Using r2SCAN in the unnamed plane-wave code, I calculate the minimum direct gap of 11 films that contain phosphorus one at a time until one gives 0.80 eV within 0.05 eV.

The mean nearest-neighbour distance of each candidate is known from earlier calculations and is listed below.

\begin{tabular}{lrrr}
\hline
candidate & crystal structure & film & mean nearest-neighbour distance (Å) \\
\hline
In3P2N(11-20) & P3m1 & 3.9 Å & 2.277 \\
Ca4P2O(100) & I4/mmm & 9.0 Å & 2.523 \\
Al2In2PN3(010) & Cm & 3.5 Å & 1.912 \\
Ba3P4(010) & Fdd2 & 9.2 Å & 2.645 \\
K4ZnP2(11-20) & R-3m & 5.6 Å & 2.725 \\
BeCdSn2P4(100) & I-4 & 5.7 Å & 2.293 \\
Ga2InAs2P(11-20) & P3m1 & 10.3 Å & 2.436 \\
AlGa4As3P2(100) & I-4m2 & 7.9 Å & 2.376 \\
GaIn4P5(11-20) & R3m & 8.2 Å & 2.472 \\
Al5As3P2(11-20) & R3m & 8.0 Å & 2.380 \\
Al4SbAsP2(11-20) & R3m & 10.1 Å & 2.395 \\
\hline
\end{tabular}

My choice was guided by earlier results for films that contain phosphorus. In these, a larger mean nearest-neighbour distance mostly comes with a smaller minimum direct gap.

The first candidate is Al2In2PN3(010), with a minimum direct gap of 2.52 eV. To bring the value down, I pick Ba3P4(010), with a larger mean nearest-neighbour distance (2.645 Å), and get 0.81 eV. With this result, the search is complete. This is the crystal I was after.